### Searching among crystals that contain potassium for a target Debye temperature

The aim is to find which of 12 crystals that contain potassium has a Debye temperature of 239.2 K, within 6.0 K. The Debye temperature is calculated for one candidate at a time with CHGNet 0.3.0 in the chgnet package. Values of volume per atom from earlier calculations are collected for all candidates in the following table.

| candidate | structure | volume per atom (Å³) |
|---|---|---|
| K2NaInF6 | Fm-3m | 16.620 |
| K2SnF6 | P-3m1 | 16.812 |
| K2NaScF6 | Fm-3m | 15.932 |
| KNa3H4 | Pm-3m | 15.684 |
| K4HfCO6 | Imm2 | 18.280 |
| K2La2V3O10 | I4/mmm | 13.324 |
| K4ZrCO6 | Imm2 | 18.564 |
| K2NiF6 | Fm-3m | 15.370 |
| K2NaAlF6 | Fm-3m | 14.048 |
| K2NaRhF6 | Fm-3m | 15.400 |
| KNaH2 | P4/mmm | 18.961 |
| KZr2BiO6 | P4/mmm | 14.509 |

Earlier results for crystals that contain potassium show that those with a larger volume per atom mostly have a lower Debye temperature. This was used to guide the choice of the next candidate.

1. The first calculation, for K2NaInF6, gives 288.1 K.
2. This is too high, so a crystal with a larger volume per atom is next: K4HfCO6, whose volume per atom is 18.280 Å³. It gives 237.4 K.

This is within the tolerance, and the search ended after two runs with this crystal.